Which of 10 crystals of three elements has a longitudinal speed of sound of 6.35 km/s, within 0.10 km/s? To find out, the longitudinal speed of sound is calculated with rVV10 in the unnamed plane-wave code, one candidate at a time.

For every candidate, the mean nearest-neighbour distance is known from previous calculations, as the following table shows.

```
candidate,mean nearest-neighbour distance (Å)
Zn2HgS3 (P1),2.369
Na2ReCl6 (R-3),2.474
HfPdTe4 (P2/m),2.830
Ga4BiSb3 (I4mm),2.878
Sb4TeSe5 (Cm),2.904
TiInP2 (P4/mmm),2.624
Co3IrSi4 (R3),2.353
ZnPbS2 (P6_3mc),2.486
NiSbS3 (C2/m),2.389
YInP2 (P4/mmm),2.822
```

Among crystals of three elements, the mean nearest-neighbour distance and the longitudinal speed of sound tend to move in opposite directions in earlier results, so a larger mean nearest-neighbour distance points to a lower longitudinal speed of sound. This helps decide where to look.

To start with, Na2ReCl6 is calculated and gives 2.84 km/s.

The result falls short, which calls for a crystal with a smaller mean nearest-neighbour distance. The choice falls on Co3IrSi4, at 2.353 Å, and the calculation gives 6.31 km/s.

The result sits close enough to the target to settle the matter, and the search ends with this crystal after two runs.